### Finding the biaxial strain in the (10-10) plane that gives TaMoN2 (P6_3/mmc) the volume per atom we want

Which biaxial strain in the (10-10) plane gives TaMoN2 (P6_3/mmc) a volume per atom of 10.426 Å³, to within 0.020 Å³? We find out by calculating with MACE-MPA-0 in MACE. Here the calculations cover -1.5, -0.75, 0, +0.75 and +1.5 % and no other settings.

Running first at +1.5 %, we get 10.784 Å³. Right now we are too high. Here the physics helps: stretching a crystal usually gives it more volume. That points us to +0.75 %, which gives 10.689 Å³.

A straight line through our last two results says about -1.33 %. We pick -1.5 %, the setting nearest to it, and get 10.420 Å³. Close enough: the result sits within the tolerance, so the search ends here.